Which of 14 crystals of three elements has a volume per atom of 10.6 Å³, within 0.6 Å³? The volume per atom is calculated with PBE+D3(BJ) in the unnamed code, one candidate at a time.

The mean atomic mass of each candidate is already known:

| candidate | structure | mean atomic mass (u) |
|---|---|---|
| SiGeS4 | Pbcm | 38 |
| Mo2TeSe3 | P3m1 | 93 |
| HfSeS | P3m1 | 97 |
| HfVS4 | C2/m | 60 |
| NbPF | P-6m2 | 48 |
| GaInSe2 | R3m | 86 |
| Ta2Br5Cl3 | Cm | 87 |
| Ge2Se3S | P3m1 | 69 |
| Sb4Te3Se3 | Cm | 111 |
| La2I3Cl3 | Amm2 | 96 |
| MoSO | P4/nmm | 48 |
| NbSnS4 | P-3m1 | 57 |
| ReMoS4 | Pm | 68 |
| NaHO | P4/nmm | 13 |

Earlier results for crystals of three elements show that those with a higher mean atomic mass mostly have a larger volume per atom. This guides the choice.

First comes Ta2Br5Cl3, which gives 27.4 Å³. The value is too high, so NaHO is tried next for its lower mean atomic mass of 13 u. It gives 10.4 Å³. The search therefore ends here with the crystal sought.